**Setting the thickness of a film with (0001) faces for a target mean nearest-neighbour distance in Co (hcp)**

The task is to find the thickness of a film with (0001) faces at which Co (hcp) has a mean nearest-neighbour distance of 2.4791 Å, within 0.0010 Å. Calculations with EAM, run in LAMMPS, provide the answer. The available runs cover 6, 10.1, 14.1 and 18.1 Å and nothing in between.

The search opens at 6 Å, where the result is 2.4594 Å. With the first run at an extreme setting already falling short, the search can move in one direction only. It continues with 14.1 Å and obtains 2.4746 Å.

The last step was in the right direction but too small. Pushing on to 18.1 Å gives 2.4785 Å. With the target reached within the tolerance, no further runs are needed. In total the search took three runs.